Goal: a volume per atom of 9.73 Å³, with a tolerance of 0.70 Å³. Candidates: 13 crystals that contain aluminium. Method: PET-OMat-S+D3(BJ) in UPET 0.3.1, one crystal per run. Already at hand is the mean atomic mass of every candidate:

| candidate | structure | mean atomic mass (u) |
|---|---|---|
| Al2SiO5 | P-1 | 20 |
| Al5Sb2P3 | I-4m2 | 47 |
| Sc2AlIn2N5 | Cm | 42 |
| LuAlO3 | C2/m | 50 |
| CsRbAl2BrCl5 | Imm2 | 53 |
| Al4GaAs5 | R3m | 55 |
| Al2SbP | P-4m2 | 52 |
| Al4GaSb5 | R3m | 79 |
| AlP | wurtzite | 29 |
| AlBPN | P-6m2 | 21 |
| AlIn3As4 | Pm | 84 |
| KAlTe2 | I4/mcm | 80 |
| Al2GaSbAs2 | P3m1 | 66 |

Earlier results for crystals that contain aluminium show that a higher mean atomic mass mostly goes with a larger volume per atom. This guides the choice. To begin, Al5Sb2P3 was calculated. It gives 23.46 Å³. Above target, so Al2SiO5 is chosen for its lower mean atomic mass of 20 u. It yields 9.28 Å³. With this result, the crystal sought is identified.